# Tuning the maximum zone-centre phonon frequency without LO shift of H3SeC4 (P2_1/c) by pressure

Task: find the pressure at which H3SeC4 (P2_1/c) has a maximum zone-centre phonon frequency without LO shift of 3246.8 cm⁻¹ ± 3.0 cm⁻¹, using r2SCAN+D3(BJ) in the unnamed plane-wave code. You can run the calculation at 0, 1.5, 3 and 6 GPa, but at no other setting.

We start at 0 GPa and obtain 3237.4 cm⁻¹. Since the first run, at an extreme setting, came out too low, the search can only move in one direction. 1.5 GPa is next and yields 3252.5 cm⁻¹. Result: no suitable setting. The target 3246.8 cm⁻¹ falls between the results of the adjacent settings 0 GPa and 1.5 GPa, both outside the tolerance. Best is 1.5 GPa, with 3252.5 cm⁻¹, and a linear estimate gives about 0.9 GPa.